Which of the point defects in crystals that contain yttrium meets a set substitution energy

Which of 10 point defects in crystals that contain yttrium has a substitution energy of 0.76 eV, within 0.10 eV? To answer this, MACE-MPA-0+D3(BJ) calculations in MACE were run for one candidate at a time. Each candidate's distance to the site's neighbours, as obtained in earlier calculations, is given in the following table.

| candidate | crystal structure | defect | mean distance to neighbours (Å) |
|---|---|---|---|
| Cs2LiYCl6 | Fm-3m | Rb-doped, cell of 40 atoms | 3.66 |
| YTaO4 | P2_1 | H-doped, cell of 24 atoms | 2.11 |
| Y2NiPdBi2 | R3m | Co-doped, cell of 24 atoms | 2.79 |
| YScAl2N4 | R-3m | S-doped, cell of 32 atoms | 2.40 |
| Y2CdS4 | spinel | Bi-doped, cell of 28 atoms | 2.68 |
| Y3AlN4 | R-3m | C-doped, cell of 32 atoms | 2.42 |
| YAl3N4 | P3m1 | C-doped, cell of 32 atoms | 1.97 |
| YSc2N3 | P2/m | C-doped, cell of 24 atoms | 2.34 |
| Y3InN4 | R-3m | Zr-doped, cell of 32 atoms | 2.31 |
| YGa4InN6 | P3m1 | C-doped, cell of 36 atoms | 2.05 |

For point defects in crystals that contain yttrium, earlier results indicated that the substitution energy was mostly lower when the distance to the site's neighbours was larger. Candidates were picked on that basis.

Candidate 1, C-doped YGa4InN6, gave a substitution energy of 2.11 eV. Since the value exceeded the target, S-doped YScAl2N4 was chosen for its larger distance to the site's neighbours of 2.40 Å. Its result was 1.62 eV. Too high. A larger distance to the site's neighbours was sought, and Bi-doped Y2CdS4, at 2.68 Å, gave 1.29 eV. Above target, so the search moved to a larger distance to the site's neighbours: Co-doped Y2NiPdBi2 (2.79 Å) gave 0.73 eV. With this result inside the tolerance, the crystal was identified and no further candidates were examined. The search used four runs.